Question: which of 16 crystals of space group Cmc2_1 reaches a band gap of 3.49 eV, to within 0.20 eV? Candidates are run one after another with PBE in FLEUR. The crystal structures were relaxed with PBEsol before these calculations. For each candidate, the mean atomic mass is already available:

| candidate | mean atomic mass (u) |
|---|---|
| GeSnS2 | 64 |
| Al2GaN3 | 28 |
| Ga3P2N | 48 |
| AlB2N3 | 15 |
| Pt4Si3Ge | 117 |
| MgHg2O3 | 79 |
| MgZn2O3 | 34 |
| PdBi | 158 |
| Ti2N2O | 28 |
| NiPt3Si4 | 95 |
| Pd4Si3Ge | 73 |
| Si2SnC3 | 35 |
| CoPt3Si4 | 95 |
| NaSi2N3 | 20 |
| GaCuO2 | 41 |
| Al3SbAs2 | 59 |

Among crystals of space group Cmc2_1, a higher mean atomic mass has mostly gone with a smaller band gap in earlier results, and the search uses that as a guide. The search begins with PdBi, at 0.00 eV. That is too low, so next comes a crystal with a lower mean atomic mass: Pd4Si3Ge, at 73 u. It gives 0.00 eV. Too low. We move to a lower mean atomic mass and try AlB2N3 (15 u), which gives 4.95 eV. A straight line through the last two results puts the target at a mean atomic mass of about 32 u. Of the crystals left, MgZn2O3 comes nearest (34 u) and gives 1.71 eV. Since that is too low, we pick NaSi2N3, whose mean atomic mass is lower at 20 u. Its result is 4.32 eV. Since that is too high, we pick Al2GaN3, whose mean atomic mass is higher at 28 u. Its result is 3.43 eV. Al2GaN3 comes out at 3.43 eV, close enough to 3.49 eV. In all, the search needed six runs.